At which share of Zn replaced by Mg does the lattice parameter b of Zn4SeS3 (Pmm2) come to 7.879 Å? We accept results within 0.020 Å. The calculations use PBEsol in GPAW 26.7.0. Only the following settings are possible for the runs: 0, 25, 50 and 75 %.

We begin with a run at 75 %. It gives 8.039 Å. The search started at one end of the range, and the result was too high. That leaves only the settings on one side. I chose 50 % for the next run. The result was 7.890 Å. That is close enough to the target of 7.879 Å. The search stops here.